The task is to find which of 9 crystals that contain arsenic has a bulk modulus of 50.8 GPa, within 3.0 GPa. The bulk modulus is calculated for one candidate at a time with SevenNet-0 in SevenNet. For each candidate, the mean nearest-neighbour distance from earlier calculations is given in the following table.

```
candidate,mean nearest-neighbour distance (Å)
Ga2In2AsN3 (Fmm2),2.12
AlGa5As6 (Cm),2.49
Co2SbAs (Cm),2.39
Ga8Sb3As2P3 (Pm),2.45
MgAs2O6 (P-42_1m),1.81
Al2Ga4AsN5 (P3m1),2.00
Al4B4Sb2AsP5 (P1),2.14
Al3AsN2 (P3m1),1.98
Al4Ga2As4PN (C222),2.26
```

Within crystals that contain arsenic, earlier results associate a larger mean nearest-neighbour distance mostly with a lower bulk modulus, which guides the choice.

The first candidate is Al2Ga4AsN5, with a calculated bulk modulus of 110.0 GPa. As the result lies above the target, Ga8Sb3As2P3 is chosen next for its larger mean nearest-neighbour distance of 2.45 Å. It yields 52.9 GPa. This meets the target within the tolerance, and the crystal sought is thus identified.